Searching crystals that contain nickel for a target Debye temperature

Using PET-OMat-S in UPET, we calculate the Debye temperature of 16 crystals that contain nickel one by one until one reaches 354 K, within 10 K. The mean atomic mass of each candidate is already known and is listed in the table below.

| candidate | structure | mean atomic mass (u) |
|---|---|---|
| VNi2RuSi8 | P4/mmm | 41.2 |
| In4NiAuSn4 | C2 | 119.0 |
| CaCoNiSn2 | I-4m2 | 79.0 |
| MnCo2NiB2 | Cm | 42.2 |
| Co2NiPt | I4/mmm | 92.9 |
| Ni3Sn2Sb2 | C2/m | 93.9 |
| CoNi2Pt | R-3m | 92.8 |
| CoNiMo6 | Pm-3 | 86.7 |
| MnCoNi4Pt2 | Pmm2 | 92.4 |
| Al6Co2NiRu3 | Cmmm | 53.5 |
| Co5Ni4Ag | P3m1 | 63.7 |
| YNiIr | Pma2 | 113.3 |
| TiNiGe2 | Pmn2_1 | 63.0 |
| Ti3Ni2Mo | P4/mmm | 59.5 |
| In2NiAg | C2/m | 99.1 |
| Ni3Ag4Mo | R3m | 87.9 |

To choose among the candidates, we use what earlier results for crystals that contain nickel show: a higher mean atomic mass mostly comes with a lower Debye temperature. The first candidate is In2NiAg, with a Debye temperature of 224 K. Since the result lies below the target, we turn to a crystal with a lower mean atomic mass. This is CaCoNiSn2, at 79.0 u, and it gives 145 K. This is a step in the wrong direction. For CaCoNiSn2 the mean atomic mass did not predict the result well, which shows that other factors matter too. The search goes on. Since the result lies below the target, we turn to a crystal with a lower mean atomic mass. This is VNi2RuSi8, at 41.2 u, and it gives 503 K. Joining the last two results by a straight line, the target falls at a mean atomic mass of roughly 56.9 u. Among those left, Ti3Ni2Mo with 59.5 u is nearest, and its result is 353 K. This is close enough to 354 K, so this crystal is the answer to the search.